Using MACE with MACE-MPA-0+D3(BJ), candidates among 8 crystals of space group R-3 that contain oxygen are calculated one by one until one has a shear modulus of 65.81 GPa, within 2.00 GPa.

Each candidate already has a calculated mean nearest-neighbour distance. These are:

```
candidate      mean nearest-neighbour distance (Å)
Ba6Na2BiAsO12                                 2.23
YAlO3                                         1.97
CaZrO3                                        2.11
Ce2AlGaO6                                     2.01
ScInO3                                        2.09
ScAlO3                                        1.92
NaNbO3                                        2.00
ScGaO3                                        1.98
```

Earlier results for crystals of space group R-3 that contain oxygen show that those with a larger mean nearest-neighbour distance mostly have a lower shear modulus. This guides the choice.

The first calculation, for CaZrO3, gives 52.95 GPa.

The result is below target. Next comes Ce2AlGaO6, whose mean nearest-neighbour distance is smaller at 2.01 Å, and it gives 78.25 GPa.

By a straight-line estimate the target lies at a mean nearest-neighbour distance of about 2.06 Å. Next is ScInO3 (2.09 Å), the closest left: 71.61 GPa.

Closest so far: ScInO3, at 71.61 GPa. The search rule and the results point to a mean nearest-neighbour distance from 2.09 Å to 2.11 Å for the wanted crystal, and no untried candidate has one in that range. Search closed after three runs with no crystal found.